## On the biaxial strain in the (0001) plane required for a target maximum zone-centre phonon frequency without LO shift in CsLaS2 (R-3m)

The question addressed here is at which biaxial strain in the (0001) plane the maximum zone-centre phonon frequency without LO shift of CsLaS2 (R-3m) equals 229 cm⁻¹ to within 1 cm⁻¹. Calculations with PBEsol in the unnamed code are used to answer it. The available runs are restricted to the settings 0, +1, +2 and +3 %.

At 0 %, the first run yields 238 cm⁻¹.

Because the initial run was made at the extreme setting and its value was too high, the search could continue in one direction only. At +2 % the value is 230 cm⁻¹.

The value is within the tolerance of the target, so the search stops here, after two runs in total.